We have 8 sheets that contain iodine and want one with an ionisation energy of 6.46 eV, give or take 0.06 eV. The ionisation energy is calculated with r2SCAN+rVV10, using VASP 6.6.1, for one crystal at a time.

The following table gives the band gap for each candidate, as obtained in earlier calculations.

```
candidate	form	band gap (eV)
Mg3ICl5	2 layers	5.62
ZrIN	2 layers	0.99
TlI	3 layers	2.57
ZrI2	single layer	0.54
PbI2	3 layers	2.74
PbIF	single layer	2.72
GeI2	3 layers	2.27
CdI2	single layer	2.89
```

We can use what is known about sheets that contain iodine. In earlier results, those with a larger band gap mostly had a higher ionisation energy, and we choose the next candidate accordingly. We start with TlI. Its ionisation energy is 5.30 eV. That is too low, so we turn to a crystal with a larger band gap: Mg3ICl5, with 5.62 eV. It gives 7.51 eV. That is too high, so we turn to a crystal with a smaller band gap: PbI2, with 2.74 eV. It gives 6.48 eV. So this crystal fits the target within the tolerance, and we stop here.